The question is which of 14 crystals that contain magnesium has a band gap of 1.365 eV, within 0.200 eV. The band gap is calculated for one candidate at a time with optB88-vdW in SIESTA 5.4.2.

The mean atomic mass is already known for each candidate and is listed in the following table.

| candidate | structure | mean atomic mass (u) |
|---|---|---|
| LiMgBi | P4/nmm | 80 |
| MgInNi2 | Heusler | 64 |
| MgZnO2 | R-3m | 30 |
| MgCO3 | R-3c | 17 |
| Mg6SbAs3 | Cm | 49 |
| LiMgAuSn | F-43m | 87 |
| MgGeO3 | R-3 | 29 |
| Mg2SiGeN4 | I-4 | 26 |
| Mg3Si2GeP3N3 | P31m | 28 |
| Mg2GeSe4 | I-4 | 62 |
| MgO | rock salt | 20 |
| Mg4SiSnO8 | F-43m | 27 |
| Mg3CdTe4 | P-43m | 87 |
| MgZnO2 | P-6m2 | 30 |

Among crystals that contain magnesium, earlier results indicate that a higher mean atomic mass mostly goes with a smaller band gap. The search uses this as a guide. The first calculation concerns MgCO3. Its band gap comes out at 4.921 eV. This is above the target, so a crystal with a higher mean atomic mass is taken next. The choice is LiMgBi, whose mean atomic mass is 80 u, and it gives 0.000 eV. To bring the result up, a candidate with a lower mean atomic mass is needed. The next calculation is for Mg2GeSe4, with a mean atomic mass of 62 u, and gives 1.259 eV. With this result inside the tolerance, the search identifies this crystal as the one sought.